The pressure at which HfMoN2 (P-6m2) reaches the wanted maximum zone-centre phonon frequency without LO shift

In this part we want to find the pressure at which the maximum zone-centre phonon frequency without LO shift of HfMoN2 (P-6m2) reaches 578.99 cm⁻¹, within 2.00 cm⁻¹. To answer this we ran calculations with PBEsol in GPAW. Our choice was restricted to the settings we could actually run, which were 0, 3, 6, 9 and 12 GPa.

The run at 0 GPa comes out at 557.58 cm⁻¹. The value from the first run, at the extreme setting, was too low. With only one direction left to go, we moved on to 3 GPa. This run gave 569.19 cm⁻¹. Drawing a straight line through the last two results puts the target near 5.5 GPa, so we ran the closest available setting, 6 GPa, and got 580.32 cm⁻¹. That lies within the tolerance of the target, so no more runs are needed.